# Target maximum zone-centre phonon frequency without LO shift: a search across crystals of space group Immm

I looked for a crystal among 15 crystals of space group Immm with a maximum zone-centre phonon frequency without LO shift of 122.54 cm⁻¹, within 30.00 cm⁻¹, calculating the maximum zone-centre phonon frequency without LO shift for one candidate at a time with MACE-MPA-0 in MACE. From earlier calculations, I have the following values of volume per atom for the candidates.

| candidate | volume per atom (Å³) |
|---|---|
| Co2Ni3Si10 | 13.190 |
| Zn2SnSe3 | 22.083 |
| NiIr2Si6 | 14.910 |
| Mg3RuC4 | 11.273 |
| Ca2MgSe3 | 24.800 |
| InNi2Bi | 18.014 |
| Ir3WO8 | 11.401 |
| Ti4VCN4 | 9.431 |
| Ni2Pd | 12.536 |
| Si3GeO8 | 8.491 |
| Ti2NbN3 | 9.975 |
| Ti5C2N3 | 9.789 |
| Co2NiCu2 | 11.340 |
| Mg4ZnO5 | 9.749 |
| NiRu2Si6 | 14.378 |

To choose among the candidates, I relied on earlier results for crystals of space group Immm: in these, the maximum zone-centre phonon frequency without LO shift is mostly lower where the volume per atom is larger. For the first candidate, NiRu2Si6, the calculation gives 413.02 cm⁻¹. To bring the result down, I turned to InNi2Bi, which has a larger volume per atom of 18.014 Å³. Its result is 158.99 cm⁻¹. Since the result exceeds the target, the next candidate has a larger volume per atom. I took Zn2SnSe3 (22.083 Å³) and obtained 141.85 cm⁻¹. The search therefore ends here, with this crystal as the one sought.